Which of the crystals that contain titanium has the wanted elastic constant C11

The task is to find, among 14 crystals that contain titanium, one whose elastic constant C11 is 345 GPa to within 10 GPa. Each candidate is calculated separately with SevenNet-0 in SevenNet 0.13.0.

From earlier calculations we know the volume per atom of each candidate. These values are collected below.

| candidate | volume per atom (Å³) |
|---|---|
| SrTi2PbO6 (Fm-3m) | 12.4 |
| TiSiC2 (R3m) | 11.7 |
| Ti4C3N (Pm-3m) | 10.0 |
| LaTiSO2 (P4/mmm) | 15.3 |
| TiSn3Se8 (R-3m) | 26.9 |
| Sm2TiAlO6 (R-3) | 11.4 |
| TiCu2Au (F-43m) | 14.6 |
| TiTaW2Mo4 (R-3m) | 16.2 |
| TiNiCu2 (F-43m) | 12.7 |
| Ti2FeNiO6 (R3) | 10.6 |
| TiAlCoIr (P4mm) | 13.4 |
| TiTaSiC (R3m) | 13.4 |
| ZrHfTiGeO8 (I-4) | 10.8 |
| TiSn3Te8 (R-3m) | 33.6 |

The choice is guided by earlier results for crystals that contain titanium, in which a larger volume per atom mostly comes with a lower elastic constant C11.

1. Our first choice is Sm2TiAlO6, and its elastic constant C11 is 248 GPa.
2. The result is below the target. We therefore turn to a crystal with a smaller volume per atom, namely Ti4C3N (10.0 Å³), and obtain 525 GPa.
3. To bring the value down, we pick a crystal whose volume per atom is larger: ZrHfTiGeO8, at 10.8 Å³. The result is 345 GPa.

Since this result lies within the tolerance, this crystal is the one sought.